To find which of 12 crystals of two elements reaches an electronic permittivity of 14.3 within 0.4, candidates are calculated in turn with LDA in Quantum ESPRESSO. Structural relaxation was carried out in advance with PBE+D3(BJ), and the values were calculated for those structures. The minimum direct gap of each candidate is already known from earlier calculations and is listed in the table below.

| candidate | minimum direct gap (eV) |
|---|---|
| SnS2 (CdI2 type) | 1.468 |
| MoSe2 (P6_3/mmc) | 1.455 |
| AuBr (P4_2/ncm) | 1.353 |
| WS2 (P6_3/mmc) | 1.807 |
| CdCl2 (R-3m) | 3.306 |
| CdI2 (R-3m) | 1.888 |
| ZnCl2 (R-3m) | 3.977 |
| MoS2 (P6_3/mmc) | 1.698 |
| AuI (P4_2/ncm) | 1.493 |
| WSe2 (P6_3/mmc) | 1.545 |
| CdBr2 (R-3m) | 2.595 |
| AlCl3 (C2/m) | 4.935 |

The search is guided by a trend seen in earlier results for crystals of two elements, where a larger minimum direct gap mostly comes with a lower electronic permittivity.

For AlCl3, the first candidate, the result is 3.2. The value is below the target. The next candidate therefore has a smaller minimum direct gap: WS2, at 1.807 eV, gives 11.9. The result lies below the target, so the next choice is MoSe2, with a smaller minimum direct gap of 1.455 eV. This gives 14.5. This crystal meets the requirement, and the search is complete after three runs.